# Finding the biaxial strain in the (010) plane at which Ga2O3 (C2/m) reaches a given density

In this exercise we look for the biaxial strain in the (010) plane at which Ga2O3 (C2/m) has a density of 5.76 g/cm³, within 0.02 g/cm³. The calculations are done with PBEsol in the unnamed code. Runs are available only at -1.5, 0, +1.5 and +3 %, and no intermediate settings may be used.

A first calculation at 0 % yields 5.90 g/cm³. At this stage the value is too high. It is known that stretching a crystal usually lowers its density, and so the setting +1.5 % should bring the value closer to the target. The run gives 5.77 g/cm³. The result lies within the tolerance, and the search for 5.76 g/cm³ is complete after two runs.